For Al2GaP3 (Cc), the biaxial strain in the (010) plane is to be found at which the mean nearest-neighbour distance comes to 2.3960 Å ± 0.0010 Å. Each setting is calculated with PBE in VASP 6.6.1. Within this protocol, a run can be made at each of 0, +1.2, +2.4 and +3.6 %, and at no setting outside this list.

A first calculation at 0 % returns 2.3825 Å. The value so far is too low. Since stretching a crystal usually moves its atoms apart, the next run moves to +1.2 %, which gives 2.3895 Å. From the last two results a linear estimate of +2.3 % follows. The nearest available setting to this is +2.4 %, which gives 2.3966 Å. The result lies close enough to the target of 2.3960 Å, and the search stops after three runs.